The question addressed here is which strain along [001] under uniaxial stress gives SiGeSn2O8 (Cmm2) a density of 6.303 g/cm³, to within 0.004 g/cm³. Runs are carried out with PBEsol in GPAW. Runs may be carried out at -4.5, -3, -1.5 and 0 %, and at no other settings.

The search begins at 0 %, where the value is 6.245 g/cm³.

It is known that stretching a crystal usually lowers its density. With the present value too low, the search therefore moves to -1.5 %, which returns 6.274 g/cm³.

On a linear estimate from the two most recent runs, the target lies near -3.0 %. A run at -3 %, the nearest available setting, gives 6.301 g/cm³.

That lies within tolerance of the target of 6.303 g/cm³, and the search stops after three runs.